Goal: find which of 12 crystals that contain strontium has a transverse speed of sound of 1.2 km/s, within 0.1 km/s. We calculate the transverse speed of sound one candidate at a time with SevenNet-l3i5 in SevenNet 0.13.0.

The table lists the mean nearest-neighbour distance of every candidate, taken from earlier calculations.

```
candidate	mean nearest-neighbour distance (Å)
NaSr2AuO4 (P4/mmm)	2.2301
Sr2AsF (P4/mmm)	2.7206
Sr3Si2P4 (C2/c)	2.5200
BaNa4SrCd2Sb4 (Pm)	3.1305
Sr3Hf2NbO9 (P4/mmm)	2.2254
Sr3ZrNb2O9 (P-3m1)	2.2199
Sr3LiNbO6 (R-3c)	2.1808
SrCaHf2O6 (Imm2)	2.1530
Sr2Cu2SeSF2 (P4mm)	2.4686
BaSrHfTiO6 (F-43m)	2.1807
SrGa2Ge2O8 (P-3)	1.8276
Sr3LiSbO6 (R-3c)	2.1742
```

For crystals that contain strontium, earlier results link a larger mean nearest-neighbour distance to a lower transverse speed of sound in most cases. That guides which candidate comes next.

The calculation for Sr3LiNbO6, our first pick, gives 3.1 km/s.

That is too high, so we move to a crystal with a larger mean nearest-neighbour distance: BaNa4SrCd2Sb4, at 3.1305 Å. It gives 1.2 km/s.

That matches 1.2 km/s, and the search ends with this crystal after two runs.